The volume per atom of Ba2CuAg3O4 (C2/m) depends on the biaxial strain in the (001) plane. Target: 18.02 Å³, tolerance 0.03 Å³. Each run is an r2SCAN calculation in VASP. Results can be obtained only for -1.2, 0, +1.2 and +2.4 %.

We begin at +1.2 % and get 18.24 Å³. The value so far is too high. Since stretching a crystal usually gives it more volume, the next setting is 0 %. It gives 18.03 Å³. That meets the target of 18.02 Å³ within the tolerance. No further runs are needed.